Target: a lattice parameter a of 3.7921 Å for Li2TiMoO6 (P4/mmm), within 0.0060 Å. Setting varied: pressure. Method: PBE in VASP 6.6.1. The data set covers 0, 5, 10 and 20 GPa and no other settings.

We start at 0 GPa. This gives 3.8535 Å. The value so far is too high. Since pressure usually shortens the lattice parameters, the next run uses 5 GPa. It gives 3.8207 Å. A straight line through the last two runs reaches the target at about 9.4 GPa. The nearest available setting is 10 GPa. It gives 3.7912 Å. This is within the tolerance. The search ends here.